We look for the pressure at which the mean nearest-neighbour distance of CuAuO2 (R-3m) reaches 2.0118 Å within 0.0010 Å, and answer this with PET-OMat-S calculations in UPET. The available settings are 0, 2, 4, 6 and 8 GPa, and no others.

We start at 0 GPa and obtain 2.0256 Å. So far the result is too high, and pressure usually brings the atoms closer together. The search therefore continues with 4 GPa and obtains 2.0111 Å. With this value inside the tolerance, no further run is needed. The runs, interpolated, give about 3.81 GPa for exactly 2.0118 Å.